**Which of the crystals of space group R-3m that contain ruthenium has the wanted elastic constant C33?**

Which of 10 crystals of space group R-3m that contain ruthenium has an elastic constant C33 of 323.8 GPa, to within 10.0 GPa? We calculate the elastic constant C33 for one candidate at a time, using MACE-MPA-0 in MACE.

The table below lists, for each candidate, the formation energy obtained in earlier calculations.

| candidate | formation energy (eV/atom) |
|---|---|
| Al2Cu3Ru3 | −0.0741 |
| CoNiRu2 | 0.1883 |
| CoRuSi4 | −0.3642 |
| RuMoN2 | 0.2663 |
| Pt3Ru2 | −0.0166 |
| CoNi2RuSi8 | −0.3933 |
| CuRu | 0.2980 |
| TaNbMn2Ru4 | −0.2526 |
| Fe3Ru3S8 | −0.2950 |
| Al4NiRu | −0.3959 |

For crystals of space group R-3m that contain ruthenium, earlier results indicate that formation energy and elastic constant C33 mostly rise together: those with a higher formation energy tend to have a higher elastic constant C33. We let this steer the search.

The search opens with CoNiRu2, whose elastic constant C33 is 408.5 GPa.

This is too high, so we turn to a crystal with a lower formation energy: Al2Cu3Ru3, whose formation energy is −0.0741 eV/atom. It gives 326.1 GPa.

This is the crystal we were looking for, and it took two runs to find it.